### Selection among crystals of space group P3m1 by minimum direct gap

This memo records a search among 8 crystals of space group P3m1 for a minimum direct gap of 0.8 eV within 0.1 eV, calculating one candidate at a time with LDA in SIESTA 5.4.2.

Candidate formation energies from earlier calculations are tabulated below.

```
candidate	formation energy (eV/atom)
NaLi5As2	-0.71
Sc3Al2InN6	-1.68
Ca2SbI	-1.45
Ca2BiI	-1.35
Mg3Te2Se	-0.95
Ca2AsI	-1.61
Cu5AuBr6	-0.33
MgZn5Te5S	-0.41
```

Among crystals of space group P3m1, formation energy and minimum direct gap mostly move in opposite directions in earlier results: a higher formation energy goes with a smaller minimum direct gap. The search uses this.

The first candidate is Cu5AuBr6, with a minimum direct gap of 0.4 eV.

Since the value falls short of the target, NaLi5As2 is chosen next for its lower formation energy of -0.71 eV/atom. Result: 1.4 eV.

Joining the last two results by a straight line gives a formation energy of roughly -0.48 eV/atom for the target. The closest candidate left is MgZn5Te5S, with -0.41 eV/atom. It gives 0.7 eV.

This crystal satisfies the requirement, so no further candidates are checked. Total: three runs.